To find the biaxial strain in the (001) plane at which the density of YSc4InN6 (C2/m) comes to 5.21 g/cm³ (within 0.01 g/cm³), I ran SevenNet-0 calculations in SevenNet. Keep in mind that calculations could only be done for 0, +0.8, +1.6 and +2.4 %.

Starting at 0 %, the result is 5.26 g/cm³.
Here the physics helps: stretching a crystal usually lowers its density. With the current value too high, the search moves to +1.6 %, giving 5.16 g/cm³.
From a linear estimate through the last two runs, the target should be near +0.80 %. The closest available setting, +0.8 %, gives 5.21 g/cm³.
Close enough: the result is within tolerance, and three runs were needed in total.